## Selecting a crystal with a prescribed transverse speed of sound from crystals of four elements

The task is to identify which of 10 crystals of four elements reaches a transverse speed of sound of 2.393 km/s within 0.090 km/s. Calculations with SevenNet-l3i5 in SevenNet 0.13.0 treat one candidate at a time. The table below lists each candidate together with its mean atomic mass, which is known beforehand.

```
candidate   structure  mean atomic mass (u)
MgZnAl4O8       F-43m                 23.26
ScAlCu2O4       P-3m1                 32.88
Li2BiSbO6          R3                 44.06
Zn4SiSnO8       F-43m                 38.31
In4AsP2N          R3m                 76.27
LaTaSi2O8       I-4m2                 42.00
Ti2NbP2C         P3m1                 43.77
AlFe3Ni3Sb       Amm2                 61.54
Ti3VMn4B4        Amm2                 38.13
Ti2SnPb3O9       Pmm2                 65.34
```

Among crystals of four elements, a higher mean atomic mass mostly goes with a smaller value of transverse speed of sound, according to earlier results. The search makes use of this. The calculation for Zn4SiSnO8, taken first, yields 2.605 km/s. Too high a value calls for a higher mean atomic mass, so LaTaSi2O8 (42.00 u) follows. It gives 3.255 km/s. The calculation for LaTaSi2O8 did not bring the result closer to the target, which shows that factors other than the mean atomic mass play a part. The search goes on. Because the result is too high, Ti2SnPb3O9 is calculated next. Its mean atomic mass of 65.34 u is higher, and it yields 2.023 km/s. A straight line through the previous two results reaches the target at a mean atomic mass of about 58.33 u. Calculating AlFe3Ni3Sb, the closest remaining candidate at 61.54 u, gives 2.387 km/s. This is the crystal that was looked for, and the search ends.